Among 11 point defects in crystals that contain sulfur, we look for a change in volume per atom of 2.08 % with a tolerance of 0.20 %. The change in volume per atom of each candidate is calculated with PBE+D3(BJ) in GPAW, one at a time. Before choosing, we collect what is already known. Earlier calculations provide the distance to the site's neighbours for each candidate:

| candidate | crystal structure | defect | mean distance to neighbours (Å) |
|---|---|---|---|
| VWS4 | P-6m2 | 6.25% Br | 2.54 |
| InS | P6_3/mmc | Zn-doped, cell of 32 atoms | 2.43 |
| Mo2SeS3 | P3m1 | As-doped, cell of 24 atoms | 2.53 |
| MoS2 | P6_3/mmc | As-doped, +1.5% biaxial strain in the (0001) plane, cell of 24 atoms | 2.53 |
| VReS4 | P-6m2 | 6.25% Sb | 2.83 |
| Pt2Te2SeS | P3m1 | I-doped, cell of 24 atoms | 2.77 |
| WMo2SeS5 | P3m1 | Al-doped, cell of 36 atoms | 2.40 |
| NbSnS4 | P-3m1 | Al-doped, cell of 24 atoms | 2.41 |
| ZrHfSe2S2 | P-3m1 | Te-doped, cell of 24 atoms | 2.87 |
| ZrHfSeS3 | P3m1 | I-doped, cell of 24 atoms | 2.94 |
| ReSeS | P-1 | 25% Cl | 2.60 |

Among point defects in crystals that contain sulfur, a larger distance to the site's neighbours mostly goes with a larger change in volume per atom, as earlier results show. We use this to choose among the candidates.

Candidate 1 is VWS4 with 6.25% Br, with a calculated change in volume per atom of 1.50 %. To raise the result, we choose a larger distance to the site's neighbours. The candidate ReSeS with 25% Cl (2.60 Å) gives 1.82 %. The result is below the target. The next choice is a crystal with a larger distance to the site's neighbours: VReS4 with 6.25% Sb, at 2.83 Å. It gives 2.19 %. The value is within the tolerance. This crystal is therefore the one sought, and the search ends after three runs.